**Search over strain along [001] under uniaxial stress for a given density of ZrHfO4 (Pc)**

The aim is to find the strain along [001] under uniaxial stress at which the density of ZrHfO4 (Pc) reaches 7.71 g/cm³, to within 0.01 g/cm³. This is answered with PET-OMat-S calculations in UPET 0.3.1. The available runs are restricted to 0, +0.75, +1.5 and +2.25 %.

Run one is made at 0 % and gives 7.79 g/cm³. The value so far is too high. Since stretching a crystal usually lowers its density, the next setting lies on the side this indicates, and +0.75 % gives 7.76 g/cm³. The last two points, joined by a straight line, meet the target at around +2.00 %. Taking the nearest available setting, +2.25 %, the result is 7.71 g/cm³. The result is within tolerance, which concludes the search.